The question is at which thickness of a film with (010) faces the ionisation energy of AlGaIn2Sb4 (Cm) reaches 4.893 eV, within 0.010 eV. Calculations with PBE in GPAW 26.7.0 provide the answer. Only the settings 4.5, 6.8, 9.1 and 11.4 Å can be examined, as the runs are restricted to these values.

The search begins at 6.8 Å, where the value is 4.697 eV. The result lies below the target. To find out which way to go, a further run at 9.1 Å was performed, which gives 4.661 eV. The previous step went the wrong way, so the setting was moved in the opposite direction, to 4.5 Å, where the value is 4.899 eV. That result falls within the tolerance, which brought the search to an end.